**Searching among crystals that contain gold for a crystal with a chosen Debye temperature**

Which of 11 crystals that contain gold has a Debye temperature of 209 K, to within 4 K? The Debye temperature is calculated for one candidate after another with EAM in LAMMPS.

Below, each candidate is listed with its known mean atomic mass.

| candidate | mean atomic mass (u) |
|---|---|
| Ag2Au2Pt (P2/m) | 160.95 |
| AgAuPt2 (Pmm2) | 173.75 |
| MgAu3 (Cu3Au type) | 153.80 |
| CoCuAu2 (C2/m) | 129.10 |
| Au3Pd (P-6m2) | 174.33 |
| CuAu3 (Cu3Au type) | 163.61 |
| Co5Ag6Au (P3m1) | 94.90 |
| Ag2Au2Pt (P2/c) | 160.95 |
| FeAuPd6 (P4/mmm) | 111.42 |
| Ni2AgAu (C2/m) | 105.56 |
| FeNi2Au (Pmma) | 92.55 |

Guiding the choice is a rule from earlier results for crystals that contain gold: as mean atomic mass rises, Debye temperature mostly falls.

1. A first calculation on FeNi2Au yields 249 K.
2. Since the result is above the target, CoCuAu2 is chosen next for its higher mean atomic mass of 129.10 u. Its result is 227 K.
3. Too high. Next is MgAu3, whose mean atomic mass of 153.80 u is higher, with a result of 178 K.

After three runs, the search has not found the wanted crystal. The results so far, together with the rule that guided the search, place its mean atomic mass between 129.10 u and 153.80 u, yet none of the untried candidates falls in that range. The closest result came from CoCuAu2, with 227 K.